# Finding the biaxial strain in the (100) plane that gives Si2C (C2/m) a chosen volume per atom

What biaxial strain in the (100) plane gives Si2C (C2/m) a volume per atom of 12.877 Å³, within 0.020 Å³? CHGNet 0.3.0 calculations in the chgnet package provide the answer. The choice is limited to -2.4, -1.6, -0.8 and 0 %, since runs are possible only there.

The first run, at 0 %, gives 13.276 Å³. So far the result is too high, and stretching a crystal usually gives it more volume. The search therefore continues with −1.6 %, giving 13.002 Å³. A straight line through the last two runs reaches the target at about −2.33 %. The nearest available setting, −2.4 %, gives 12.873 Å³. The search therefore ends, since the result is within the tolerance.